Sought here is the biaxial strain in the (0001) plane at which CaPd5 (P6/mmm) attains a volume per atom of 18.562 Å³, within 0.040 Å³, as calculated with SevenNet-0 in SevenNet 0.13.0. Only the following settings are available for the runs: -1.6, -0.8, 0, +0.8 and +1.6 %.

With the first setting, +1.6 %, the value is 18.926 Å³. So far the value is too high. Since stretching a crystal usually gives it more volume, the next setting lies on the side that corrects this, and 0 % gives 18.559 Å³. This lies within the tolerance, and the search ends here.